We require a crystal, from 13 crystals that contain calcium, whose mean nearest-neighbour distance is 2.544 Å (tolerance 0.040 Å). Each candidate is calculated in turn with CP2K at the PBE level. The following table gives the known mean atomic mass for every candidate.

| candidate | structure | mean atomic mass (u) |
|---|---|---|
| Ca3ZrTi2O9 | P4/mmm | 30.1 |
| CaAl8CdCo2 | Cmmm | 40.5 |
| CaZnIN | R3m | 61.6 |
| Ca2GaAg | Amm2 | 64.4 |
| BaCaTi2O6 | Amm2 | 36.9 |
| Ca3BN3 | P4/mmm | 24.7 |
| CaZrAl2O6 | P4/mmm | 28.1 |
| CaPt2 | cubic Laves | 143.4 |
| Ca2HfGeO6 | P4/mmm | 42.7 |
| CaMg2AsN | C2/m | 35.5 |
| CaHF | half-Heusler | 20.0 |
| Ca3GeAs | Pm-3m | 53.6 |
| CaMgScGe2 | Cmmm | 50.9 |

Among crystals that contain calcium, a higher mean atomic mass has generally gone with a larger mean nearest-neighbour distance in earlier results, and the search is steered accordingly.

First candidate: CaMg2AsN, giving a mean nearest-neighbour distance of 2.273 Å. The value falls short of the target. We therefore moved to CaZnIN, whose mean atomic mass is higher at 61.6 u, and obtained 2.532 Å. That matches the target of 2.544 Å, so this is the crystal being looked for.